Using VASP 6.6.1 with LDA, I determine at which biaxial strain in the (001) plane the mean nearest-neighbour distance of Cr2CuAgSe4 (Cm) is 2.4242 Å, to within 0.0010 Å. The protocol allows runs at 0, +1, +2 and +3 % and at no other settings.

Run 1 is at +2 %. It gives 2.4327 Å.

So far the value is too high. It is known that stretching a crystal usually moves its atoms apart. I therefore choose +1 % as the next setting and obtain 2.4249 Å.

With this the target is met, and I close the search after two runs.